## Selection from crystals of space group Cmce that contain tin for a given net spin moment per atom

Which of 10 crystals of space group Cmce that contain tin has a net spin moment per atom of 0.970 μB, within 0.030 μB? Net spin moment per atom is calculated one candidate at a time with PBE in VASP 6.6.1.

From earlier calculations, the candidates have the following volumes per atom.

| candidate | volume per atom (Å³) |
|---|---|
| Fe2SiSn2 | 16.3 |
| TiFeSn3 | 20.2 |
| VMnGaSn2 | 17.8 |
| GaFeSn | 18.2 |
| Mn2GaSn2 | 17.4 |
| GaCoSn2 | 19.8 |
| Mn2HgSn2 | 19.4 |
| VMnAlSn2 | 17.7 |
| CoSiSn2 | 18.5 |
| CoSn2Pb | 22.4 |

Earlier results for crystals of space group Cmce that contain tin show that those with a larger volume per atom mostly have a smaller net spin moment per atom. This guides the choice.

First candidate: CoSiSn2, net spin moment per atom 0.000 μB.

The value lies below the target, and a candidate with a smaller volume per atom is taken: Mn2GaSn2 (17.4 Å³), which gives 0.964 μB.

That meets the target. The search ends with this crystal after two runs.